**Selecting one of the crystals that contain cobalt by its formation energy**

We search 12 crystals that contain cobalt for a formation energy of −0.352 eV/atom, within 0.020 eV/atom. Each candidate is calculated in turn with LDA in SIESTA. For each candidate, the mean nearest-neighbour distance from earlier calculations is shown in the table.

| candidate | structure | mean nearest-neighbour distance (Å) |
|---|---|---|
| MgCoNi2C | P4/mmm | 2.0097 |
| CoPt | CsCl type | 2.5487 |
| Co2Ni3Si10 | R-3m | 2.2761 |
| Co2CuAg3 | P2/m | 2.5355 |
| CoPtSiGe | P4mm | 2.3538 |
| FeCoNiPt | Pmmm | 2.5173 |
| FeCo2Ni | P4/mmm | 2.4298 |
| CoGe | P2_13 | 2.3503 |
| CoP4 | Immm | 2.3174 |
| CoRu2Mo | P-6m2 | 2.5485 |
| Co4NiCu2Pt | P2/m | 2.4445 |
| MnFe2Co | P4/mmm | 2.3925 |

Earlier results for crystals that contain cobalt show that those with a larger mean nearest-neighbour distance mostly have a higher formation energy. This guides the choice.

We start with FeCoNiPt, which gives −0.108 eV/atom. The value is above the target, so we pick a smaller mean nearest-neighbour distance. CoPtSiGe has 2.3538 Å and gives −0.350 eV/atom. This meets the target of −0.352 eV/atom. The search ends here.